Locating a target effective electron mass within crystals that contain molybdenum

Using VASP and SCAN, the effective electron mass is calculated for candidates from a set of 8 crystals that contain molybdenum, one at a time, until a value within 0.1 mₑ of 2.0 mₑ is found. The crystal structures were relaxed beforehand with r2SCAN. Table: band gap of each candidate, taken from earlier calculations.

```json
[
  {"candidate": "CsInMoS4", "structure": "F-43m", "band gap (eV)": 1.08},
  {"candidate": "CsAgMoS4", "structure": "F-43m", "band gap (eV)": 2.05},
  {"candidate": "HfAlGaMoO8", "structure": "Cm", "band gap (eV)": 1.96},
  {"candidate": "CsLiMoS4", "structure": "F-43m", "band gap (eV)": 1.79},
  {"candidate": "HfGa2MoO8", "structure": "Cm", "band gap (eV)": 1.89},
  {"candidate": "CsCuMoS4", "structure": "F-43m", "band gap (eV)": 1.69},
  {"candidate": "HfAl2MoO8", "structure": "Cm", "band gap (eV)": 1.78},
  {"candidate": "CaMgMo2N6", "structure": "Cm", "band gap (eV)": 0.46}
]
```

In earlier results for crystals that contain molybdenum, crystals with a larger band gap mostly also had a larger effective electron mass, and this is used to direct the search. Candidate 1: CsInMoS4. Calculated effective electron mass: 1.0 mₑ. The value is too low. CsLiMoS4, with its larger band gap of 1.79 eV, is calculated next and yields 3.0 mₑ. The value is too high. CsCuMoS4, with its smaller band gap of 1.69 eV, is calculated next and yields 1.1 mₑ. Joining the last two results by a straight line gives a band gap of about 1.74 eV for the target. The closest candidate left is HfAl2MoO8, at 1.78 eV, which yields 2.0 mₑ. This is the crystal that was looked for. No further candidates are examined.